Finding a crystal with a given minimum direct gap among crystals that contain germanium

Aim: among 11 crystals that contain germanium, find one with a minimum direct gap of 4.477 eV, within 0.100 eV. Candidates are calculated one by one with SCAN in VASP. Before these calculations, each structure was relaxed with r2SCAN.

The mean atomic mass is already known for each candidate:

| candidate | mean atomic mass (u) |
|---|---|
| TiGeO4 (R-3m) | 31 |
| Al2SiGeO7 (Cm) | 24 |
| ZrTiGe2O6 (Amm2) | 38 |
| HfSiGe2O8 (C2/m) | 40 |
| Li2GeF6 (P321) | 22 |
| Si3Ge3SnC (Cm) | 54 |
| SiGeO4 (Ima2) | 27 |
| Ge2SnN4 (P2_1/m) | 46 |
| Ca3HfGeO7 (I4mm) | 40 |
| Hf3GeO8 (P-4m2) | 61 |
| SiGeO4 (C2) | 27 |

The choice of candidate relies on earlier results for crystals that contain germanium, in which a higher mean atomic mass mostly came with a smaller minimum direct gap.

First candidate: Ge2SnN4, with a minimum direct gap of 1.536 eV.

A lower mean atomic mass should raise the result. Candidate SiGeO4 (Ima2) (27 u) gives 4.887 eV.

The result is too high. The next candidate is TiGeO4, with a higher mean atomic mass of 31 u. It gives 4.488 eV.

That matches the target within tolerance. The search ends with this crystal.